## Finding a given band gap among crystals that contain aluminium

The target is a band gap of 1.55 eV, within 0.09 eV, among 15 crystals that contain aluminium. Each candidate's band gap is calculated in turn with PBE in VASP 6.6.1. Earlier calculations already give the mean nearest-neighbour distance of every candidate. They are listed below.

```
candidate     structure  mean nearest-neighbour distance (Å)
Al2GaInCd2O8         Pm                                 1.99
Y2Al5BN8           P3m1                                 1.88
BaAlGeH            P3m1                                 2.16
Ga3AlN4           P-43m                                 1.93
Al2InP3            Imm2                                 2.41
Ta2NbAl6           C222                                 2.72
Al6SbAs2P3           Pm                                 2.43
AlIn4Sb3N2          R3m                                 2.42
AlGa3PN3           P3m1                                 2.00
Al2O3              Pbcn                                 1.88
AlCo2Sb          Pmn2_1                                 2.49
Al5GaSb6             Cm                                 2.70
Al2RhIr          P4/mmm                                 2.60
MgAl2PbO6        P4/mmm                                 2.02
Mn6AlGe          P4/mmm                                 2.53
```

Earlier results for crystals that contain aluminium show that those with a larger mean nearest-neighbour distance mostly have a smaller band gap. I used this to choose the candidates. First candidate: Al2GaInCd2O8, giving 0.95 eV. Below the target. Y2Al5BN8 has a smaller mean nearest-neighbour distance, 1.88 Å, and gives 1.56 eV. This crystal is the one being sought, so the search ends after two runs.